Screening point defects in crystals that contain arsenic for a target change in volume per atom

Here the candidates are 15 point defects in crystals that contain arsenic, and the target is a change in volume per atom of -2.8 % within 0.1 %. We compute it with PBEsol in VASP for one crystal at a time. From earlier calculations we have the following values of distance to the site's neighbours for the candidates.

```
candidate     crystal structure                                            defect  mean distance to neighbours (Å)
Au3AsS3                     R3c                        Zn-doped, cell of 28 atoms                            2.315
Al4In2As5P                 P3m1                        Si-doped, cell of 36 atoms                            2.651
In5SbAs4                    R3m                                            20% Mg                            2.626
Al3In5AsP7                   Cm                                            20% Pb                            2.710
Ga3InAs2P2                  R3m                         N-doped, cell of 32 atoms                            2.145
Al3Ga4BAs4N4               P3m1                        Sb-doped, cell of 32 atoms                            2.522
GaIn5As2N4                 P31m                        Si-doped, cell of 36 atoms                            2.497
GaInAs2                     R3m  14.3% Zn, −1% biaxial strain in the (0001) plane                            2.422
CdAs2                    I4_122                        Al-doped, cell of 24 atoms                            2.569
In3AsP2                    Pmm2                        Sb-doped, cell of 24 atoms                            2.756
Al3In2As5                  Imm2                        Se-doped, cell of 30 atoms                            2.645
AlIn4Sb4As                  R3m                        Mg-doped, cell of 30 atoms                            2.766
Ga2InSb2As                I-4m2                        Cd-doped, cell of 30 atoms                            2.731
InPd5As                  P4/mmm                        Co-doped, cell of 28 atoms                            2.791
Nb2AsC                 P6_3/mmc                        Bi-doped, cell of 32 atoms                            2.800
```

Earlier results for point defects in crystals that contain arsenic show that those with a larger distance to the site's neighbours mostly have a larger change in volume per atom. We use this to decide which candidate to try next.

Starting with Cd-doped Ga2InSb2As, we find a change in volume per atom of -1.0 %. The value exceeds the target, so Si-doped GaIn5As2N4, with a smaller distance to the site's neighbours of 2.497 Å, comes next and gives -0.3 %. Against the expected trend, Si-doped GaIn5As2N4 takes us further from the target. The distance to the site's neighbours alone does not decide the outcome, and we go on. To lower the result, we choose N-doped Ga3InAs2P2, whose distance to the site's neighbours of 2.145 Å is smaller. The calculation gives -2.8 %. So this is the crystal we were looking for.